MoTeSe (P6_3mc): the pressure required for a specified density

The aim was to find the pressure at which the density of MoTeSe (P6_3mc) reached 7.4 g/cm³ within 0.1 g/cm³. This was determined from rev-vdW-DF2 calculations in VASP. The grid of settings comprised 0, 2, 4 and 8 GPa only.

A first calculation was made at 2 GPa and gave 7.7 g/cm³.

The result was too high. It is known that pressure raises the density. The search therefore moved to 0 GPa, and this run gave 7.4 g/cm³. The value was within the tolerance, and the search was complete after two runs.